Memo: which of the crystals of four elements meets the wanted mean nearest-neighbour distance

This memo covers a search through 15 crystals of four elements for a mean nearest-neighbour distance of 2.12 Å, with a tolerance of 0.03 Å. I run PBEsol calculations in the unnamed code on one candidate at a time. I start from the mean atomic mass, which is available for all candidates:

| candidate | structure | mean atomic mass (u) |
|---|---|---|
| Al3CuAs2Se2 | P-4m2 | 57 |
| TaNbGa2O8 | I-42d | 45 |
| Y3TiCd5Si6 | P31m | 70 |
| Al2Ga4As5N | Pm | 60 |
| Sc2ZrPbO6 | P4/mmm | 48 |
| Ta2WCN2 | P3m1 | 98 |
| Cs3KI2Cl2 | I4/mmm | 95 |
| Ta2NbSbO10 | Pmm2 | 53 |
| VTl2CS | P-6m2 | 101 |
| NbGaPb2O6 | Amm2 | 67 |
| Cu6TeSeS4 | P3m1 | 60 |
| TiNb2RuO8 | C222 | 39 |
| Al2InSb2P | P3m1 | 74 |
| MnFe2Co4Ni5 | Pmmm | 58 |
| ZnCoGe2S4 | P4/mmm | 50 |

Among crystals of four elements, a higher mean atomic mass has mostly gone with a larger mean nearest-neighbour distance in earlier results, so I chose the next candidate on that basis.

The first candidate is TiNb2RuO8, with a mean nearest-neighbour distance of 1.96 Å.

Since the result is below the target, I picked a crystal with a higher mean atomic mass: Sc2ZrPbO6, at 48 u. It gives 2.13 Å.

The result meets the target value 2.12 Å, so this is the crystal I was looking for.